Calculations with G0W0@PBEsol in VASP were made to find at which pressure the minimum direct gap of Li2Te (antifluorite) would come to 4.55 eV, with a tolerance of 0.03 eV. Relaxation of the crystal structures had been carried out earlier, with PBEsol. Calculations could be performed at 0, 2, 4 and 6 GPa, and at these settings alone.

Starting at 6 GPa, the calculation gave 5.23 eV. The first run used the extreme setting at one end of the available range, and its value was already too high. Only settings on one side of it could therefore bring the value down, and the next run used 2 GPa, which gave 4.81 eV. A straight line through the two most recent runs met the target at roughly −0.5 GPa. Since 0 GPa was the nearest available setting, it was taken next. It gave 4.54 eV. Since the value was within the tolerance, the search concluded, having required three runs in all.